**The ionisation energy of films that contain vanadium: locating a crystal with a wanted value**

Among 15 films that contain vanadium, the one with an ionisation energy of 4.912 eV is to be found, to within 0.100 eV. The candidates are calculated one at a time in VASP with PBEsol.

The band gap of each candidate is known from earlier calculations and is listed in the following table.

| candidate | crystal structure | film | band gap (eV) |
|---|---|---|---|
| CaV2O6(110) | C2/m | 13.7 Å | 2.556 |
| V2SO4(010) | – | 12 Å, S at the surface | 1.091 |
| LaVO4(110) | I4_1/amd | 5.3 Å | 3.335 |
| Na3VO4(100) | I-42m | 7.5 Å | 2.146 |
| V2Zn2O7(110) | C2/m | 5.0 Å | 2.401 |
| Ta2VN5(001) | – | 10 Å, V at the surface | 0.925 |
| YVO4(110) | I4_1/amd | 7.5 Å | 2.724 |
| VCrO4(110) | Cmcm | 9.2 Å | 0.174 |
| VSbO4(100) | I-4m2 | 3.9 Å | 2.429 |
| NaVO3(001) | C2/c | 8.3 Å | 2.959 |
| Ti3V2O10(001) | – | 7 Å, V at the surface | 0.229 |
| V2O5(010) | – | 12 Å, O at the surface | 1.204 |
| NbVO5(010) | Cm | 5.5 Å | 1.729 |
| V2CuO6(100) | P-1 | 13.8 Å | 0.450 |
| VBS4(100) | I-4 | 5.1 Å | 0.442 |

In earlier results for films that contain vanadium, crystals with a larger band gap mostly showed a higher ionisation energy. Candidates are therefore picked with this trend in mind. The first candidate is NbVO5(010), for which an ionisation energy of 6.546 eV is obtained. A smaller band gap should bring the value down, so VCrO4(110) is chosen, with 0.174 eV. Its result is 4.881 eV. The target, 4.912 eV, is met within the tolerance, so the search ends with this crystal after two runs.